### Finding the shear strain between [110] and [001] that gives LaB6 (Pm-3m) a target mean nearest-neighbour distance

The aim is to find the shear strain between [110] and [001] at which LaB6 (Pm-3m) has a mean nearest-neighbour distance of 1.848 Å (tolerance 0.001 Å). Calculations were run with rev-vdW-DF2 in VASP 6.6.1. The available settings are limited to 0, +1.5, +3 and +4.5 %.

At 0 %, the starting point, the result is 1.851 Å. The first run used a setting at one end of the available range, and its value was too high. Only settings on one side therefore remain, and the next is +1.5 %, which gives 1.848 Å. That lies close enough to 1.848 Å, and the search stops after two runs.